Which pressure gives H3SeC4 (P2_1/c) a minimum direct gap of 2.36 eV, within 0.01 eV? Runs with r2SCAN+rVV10 in VASP settle it. Before these calculations, each structure was relaxed with r2SCAN+D3(BJ). The available settings are 0, 1.5, 3 and 6 GPa, and no others can be run.

A run at 0 GPa yields 2.59 eV. Starting at the extreme setting left a value that is too high. Every remaining setting lies on one side. The next run uses 1.5 GPa and gives 2.55 eV. The last step went the right way but not far enough. At 3 GPa, further on, the result is 2.50 eV. The last two results, joined by a straight line, hit the target at about 7.2 GPa. A run at 6 GPa, the nearest setting, gives 2.36 eV. This meets the target of 2.36 eV within the tolerance, and the search ends after four runs.